Finding the strain along [0001] under uniaxial stress at which the mean nearest-neighbour distance of Ta4Fe2IrOs (R-3m) is 2.64 Å, within 0.01 Å, took several r2SCAN calculations in the unnamed code, which I describe below. I should add that I can only run the calculations at -3.6, -2.4, -1.2 and 0 % and at nothing in between.

I started at -3.6 % and got 2.61 Å. Since the value was too low and stretching a crystal usually moves its atoms apart, the sensible next step was -1.2 %. It gave 2.67 Å.

On a straight line through the previous two points the target falls at about -2.4 %. Taking the nearest setting, -2.4 %, gave 2.64 Å. Since this lies within the tolerance, the search was complete after three runs.